**Dependence of the volume per atom of ZrCu (Cm) on the biaxial strain in the (010) plane**

Calculations with PBE, performed in the unnamed plane-wave code, are used to find the biaxial strain in the (010) plane at which ZrCu (Cm) has a volume per atom of 17.358 Å³, allowing a deviation of 0.050 Å³. Calculations are available only at the settings -3, -1.5, 0, +1.5 and +3 %.

The first run, at +1.5 %, gives 17.850 Å³.

It is established that stretching a crystal usually gives it more volume. Since the value so far is too high, the search moved to 0 %, where the calculation gave 17.597 Å³.

A linear estimate from the last two results places the target near -1.4 %. The closest setting that can be used is -1.5 %, and it yields 17.328 Å³.

That result is within the tolerance, and the search is complete after three runs.